Which of the 9 crystals that contain molybdenum has an effective electron mass of 0.359 mₑ, to within 0.040 mₑ? The effective electron mass is calculated for one candidate at a time with vdW-DF-C09 in SIESTA. The minimum direct gap of each candidate is known from earlier calculations and is listed below.

| candidate | minimum direct gap (eV) |
|---|---|
| HfCdMoO6 (P312) | 2.26 |
| La2MoO6 (P-31m) | 1.61 |
| CdMoSiO6 (P312) | 2.03 |
| Al2MoO6 (P-31m) | 2.09 |
| MoSeS (P-6m2) | 0.96 |
| MoS2 (P6_3/mmc) | 1.72 |
| WMoO6 (Amm2) | 1.13 |
| Tl2MoO6 (P-31m) | 0.93 |
| Mo2Te3Se (Pmn2_1) | 0.81 |

Earlier results for crystals that contain molybdenum show that those with a larger minimum direct gap mostly have a larger effective electron mass, and this guides the choice of the next candidate.

For the first candidate, MoS2, the result is 0.573 mₑ.

The result lies above the target. We therefore move to a smaller minimum direct gap and try La2MoO6 (1.61 eV), which gives 0.771 mₑ.

Against the rule of thumb, La2MoO6 takes the value further from the target. Clearly the minimum direct gap is not all that matters, and the search goes on. As the value exceeds the target, a crystal with a smaller minimum direct gap is chosen next. This is WMoO6, at 1.13 eV, and the result is 0.381 mₑ.

The value is close enough to 0.359 mₑ, so this is the crystal required.